**Finding the thickness of a film with (110) faces that gives NiPt (P4/mmm) a target density of states near the Fermi level**

We want the density of states near the Fermi level of NiPt (P4/mmm) to come to 1.64 states/eV per atom, give or take 0.01 states/eV per atom, and we look for the thickness of a film with (110) faces that does this. Each run is a PBE calculation in GPAW 26.7.0. Keep in mind that runs are possible only at 5.8, 7.7, 9.6 and 11.5 Å.

We start at 9.6 Å and obtain 1.54 states/eV per atom.

The result falls short of the target. To see which way to go, we make a second run at 11.5 Å, giving 1.52 states/eV per atom.

Since the result moved away from the target, we try the other side at 5.8 Å, which gives 1.66 states/eV per atom.

Since the results at 5.8 Å and 9.6 Å are on opposite sides of the target, the next run is at 7.7 Å, in between. It gives 1.64 states/eV per atom.

That is within the tolerance, and the search ends here.

The table below lists every run described above, in the order in which it was made.

```
thickness (Å)  DOS within 0.2 eV of the Fermi level (states/eV per atom)
9.6                                                                 1.54
11.5                                                                1.52
5.8                                                                 1.66
7.7                                                                 1.64
```